## A crystal with a chosen formation energy among crystals that contain iron

Which of 11 crystals that contain iron has a formation energy of 0.3379 eV/atom, within 0.0400 eV/atom? We calculate the formation energy for one candidate at a time, using PBE in GPAW. The following table lists the mean atomic mass of the candidates, which is already known.

```
candidate,structure,mean atomic mass (u)
Mn2CdFe4Sn,R-3m,70.55
ScIn3Fe2S8,R-3m,54.11
FeMo,R-3m,75.90
Fe2P,P-62m,47.55
Fe3Co2Ni,P4/mmm,57.35
Fe3Pt3SbAs2,P-62m,113.82
Fe4NiPtIr2,C2/m,107.70
MgFe2B2,I4/mmm,31.52
Sc3FeC4,Immm,29.84
FeCo4,Immm,58.32
FeNiO2,C2/m,36.63
```

Earlier results for crystals that contain iron show a trend. Those with a higher mean atomic mass mostly have a higher formation energy. I used this to choose the next candidate.

We start with Fe3Co2Ni. The result is -0.0197 eV/atom. Since the result is too low, we look for a higher mean atomic mass. FeMo has 75.90 u. Its result is 0.3110 eV/atom. This result is within the tolerance, so the search is over. This is the crystal we wanted.